The question is at what biaxial strain in the (0001) plane the in-plane stress of ZrSiC2 (P3m1) reaches 2.312 GPa, to within 0.500 GPa. It is answered by calculations with r2SCAN in the unnamed code. We can run at -1.6, -0.8, +0.8 and +1.6 % and at no other settings.

A first calculation at +1.6 % comes out at 5.019 GPa.

+0.8 % was chosen next because more stretching needs more tensile stress and the last value was too high. It comes out at 2.597 GPa.

That is within the tolerance of the target, so the search stops here after two runs.